Search for a wanted volume per atom among crystals that contain arsenic

We look for a crystal with a volume per atom of 14.2 Å³, within 0.6 Å³, among 9 crystals that contain arsenic. Candidates are calculated one at a time with PBE+SOC, using VASP. The following table gives the mean atomic mass of every candidate. These values are known beforehand.

```
candidate	structure	mean atomic mass (u)
In2AsP	R3m	84
AlAs	zinc blende	51
B2SbAs	P-4m2	55
B2BiAs	P-4m2	76
GaAs	zinc blende	72
InAs	zinc blende	95
YAs	rock salt	82
BAs	zinc blende	43
B2AsN	P-4m2	28
```

Earlier results for crystals that contain arsenic show that those with a higher mean atomic mass mostly have a larger volume per atom. This guides the choice of candidates. The first candidate is B2SbAs, and its volume per atom comes out at 16.1 Å³. Since the value is too high, the next choice is AlAs, with a lower mean atomic mass of 51 u. The result is 23.6 Å³. Contrary to the rule of thumb, AlAs moved the result further from the target. This shows that the mean atomic mass is not all that matters. We continue. Since the value is too high, the next choice is B2AsN, with a lower mean atomic mass of 28 u. The result is 9.7 Å³. A linear estimate from the last two results places the target near a mean atomic mass of 35 u. The closest remaining candidate is BAs (43 u), which gives 14.0 Å³. That value is close enough to 14.2 Å³, so this crystal is the one sought, found after four runs.